The question here: at what share of Si replaced by Ge does the lattice parameter a of SiC (zinc blende) reach 4.354 Å, within 0.010 Å? We answer it with r2SCAN calculations in VASP. Only the settings 0, 25, 50, 75 and 100 % can actually be computed here.

A first run at 75 % comes out at 4.529 Å.

This lies above the target. To see which way the value moves, we run at 25 % as well and get 4.413 Å.

Closer, but short of the target, so the next run is at 0 %, a bit further. Result: 4.355 Å.

This is within the tolerance, and no further runs are needed.